## Ca2AsCl (P3m1): setting the mean nearest-neighbour distance by share of Cl replaced by Br

Calculations with PET-OMat-S, run in UPET 0.3.1, are used to find the share of Cl replaced by Br at which Ca2AsCl (P3m1) has a mean nearest-neighbour distance of 2.853 Å to within 0.004 Å. No settings other than 0, 33.3, 66.7 and 100 % are available for calculation.

The first run, at 0 %, gives 2.842 Å.

The first run used a setting at one end of the available range, and its value was too low. Only settings on one side therefore remain, and the next is 33.3 %, which gives 2.852 Å. That is close enough to 2.853 Å, and the search finishes here.